### Density of ScTaO4 (Cmc2_1) as a function of pressure

Calculations with r2SCAN in VASP 6.6.1 are used to find the pressure that gives ScTaO4 (Cmc2_1) a density of 6.608 g/cm³, with a tolerance of 0.040 g/cm³. Runs are available at 0, 5, 10 and 15 GPa and at no intermediate or further settings.

Starting at 10 GPa, the calculated value is 6.828 g/cm³. The result so far is too high. Since pressure raises the density, the next run used 5 GPa, which gave 6.590 g/cm³. This is within the tolerance, so the search ends after two runs.